Question: at which thickness of a film with (11-20) faces does TiB2 (P6/mmm) reach a surface energy of 3.330 J/m², to within 0.004 J/m²? The answer comes from SevenNet-0 calculations run in SevenNet. The available runs cover 6, 7.5, 9.1 and 10.6 Å, and nothing in between or beyond.

The search begins at 7.5 Å, with a result of 3.342 J/m². This is too high. A single run can't tell us which way to move, so the next run is at 10.6 Å, giving 3.303 J/m².

Somewhere between 7.5 Å and 10.6 Å the target is reached. A run at 9.1 Å, in that range, gives 3.327 J/m². That is within the tolerance, so the search stops here.